The question addressed here is at which biaxial strain in the (001) plane the density of C (diamond) reaches 3.60 g/cm³, within 0.01 g/cm³, and it is answered by Tersoff calculations in LAMMPS. Calculations are available only at -2.25, -1.5, -0.75 and 0 %, so the answer can be given only in terms of these settings.

The first setting tried is -1.5 %, which gives 3.62 g/cm³. It is established that stretching a crystal usually lowers its density. As the value found up to this point is too high, the search continued at 0 %, where the calculation gave 3.52 g/cm³. The results at -1.5 % and 0 % bracket the target, and the next run accordingly uses -0.75 %, which lies between them. It yields 3.57 g/cm³. The search ends without a setting that meets the tolerance. The target of 3.60 g/cm³ lies between the results at the neighbouring settings -1.5 % and -0.75 %, yet neither comes close enough, the nearer being -1.5 % with 3.62 g/cm³. A straight line between the two results would reach the target at about -1.20 %.